Search for the strain along [100] under uniaxial stress that brings the density of AlGaAsP (Cm) to 3.852 g/cm³, within 0.004 g/cm³, using PBEsol calculations in the unnamed plane-wave code. Possible settings for the runs: -1.5, 0, +1.5 and +3 % only.

First run at −1.5 %: 3.944 g/cm³. +1.5 % next, because the value is too high and stretching a crystal usually lowers its density. Result: 3.885 g/cm³. Drawing a straight line through the last two points puts the target near +3.2 %. The closest setting on offer is +3 %. Result: 3.855 g/cm³. This is close enough to 3.852 g/cm³, so the search ends here, after three runs.